# Biaxial strain in the (0001) plane as a route to a target mean nearest-neighbour distance in Si3SnC4 (P3m1)

At which biaxial strain in the (0001) plane does the mean nearest-neighbour distance of Si3SnC4 (P3m1) reach 1.939 Å, within 0.001 Å? Calculations with GFN1-xTB in tblite answer this. Runs could be performed at 0, +0.75, +1.5 and +2.25 % and at no other settings.

Starting at 0 %, the value obtained is 1.934 Å. The value so far was too low. Since stretching a crystal usually moves its atoms apart, the next run moved to +1.5 %, which gave 1.944 Å. On a straight line through the two latest results, the target falls at about +0.75 %, and the run at +0.75 %, the nearest available setting, gives 1.939 Å. That result is within the tolerance, and no further runs were needed.